# MgCd4Ag5 (P4/mmm): the biaxial strain in the (110) plane required for a given density

For MgCd4Ag5 (P4/mmm), the biaxial strain in the (110) plane was sought at which the density equals 9.36 g/cm³, within 0.02 g/cm³. The answer was obtained from PET-OMAD-S calculations in UPET. Only -3, -2, -1 and 0 % are available as settings for these runs.

First, a run at -1 % was made, giving 9.47 g/cm³. The run so far gave a value that is too high, and stretching a crystal usually lowers its density. This points towards 0 %, which was run next and gave 9.35 g/cm³. This lies within the tolerance, and the search was stopped after two runs. An interpolation between the runs places exactly 9.36 g/cm³ at about -0.08 %.